**Tuning the mean nearest-neighbour distance of HfAl2PbO6 (P4/mmm) by pressure**

Using UPET and PET-OMat-S+D3(BJ), a series of runs was performed on HfAl2PbO6 (P4/mmm) to locate the pressure at which its mean nearest-neighbour distance equals 1.9690 Å within 0.0008 Å. The setting may take the values 0, 2, 4 and 6 GPa and no others.

The value obtained at 0 GPa, the starting point, is 1.9848 Å.

So far the value is too high. It is known that pressure usually brings the atoms closer together. The search therefore continues with 4 GPa, and the result is 1.9738 Å.

From a linear estimate based on the last two runs, about 5.7 GPa is expected to give the target. The calculation is therefore run at 6 GPa and returns 1.9686 Å.

The tolerance is satisfied with this run, which concludes the search after three runs.